**Finding the thickness of a film with (100) faces that gives TiSi (Cmmm) the wanted mean nearest-neighbour distance**

The aim here is to find the thickness of a film with (100) faces at which TiSi (Cmmm) has a mean nearest-neighbour distance of 2.6441 Å, within 0.0020 Å. The calculations use PBE in CP2K. Keep in mind that results exist only at 3.6, 5.4, 7.2 and 9 Å.

A first calculation at 7.2 Å comes out at 2.6273 Å. The target is higher than that, but one point isn't enough to know which way to go. A run at 3.6 Å gives 2.6753 Å. With the target between the values at 3.6 Å and 7.2 Å, the next run goes to 5.4 Å and comes out at 2.6429 Å. This lands within the tolerance around the target of 2.6441 Å, so no further runs are needed.

The table below lists every run from the text above, from first to last.

<table>
<tr><th>thickness (Å)</th><th>mean nearest-neighbour distance (Å)</th></tr>
<tr><td>7.2</td><td>2.6273</td></tr>
<tr><td>3.6</td><td>2.6753</td></tr>
<tr><td>5.4</td><td>2.6429</td></tr>
</table>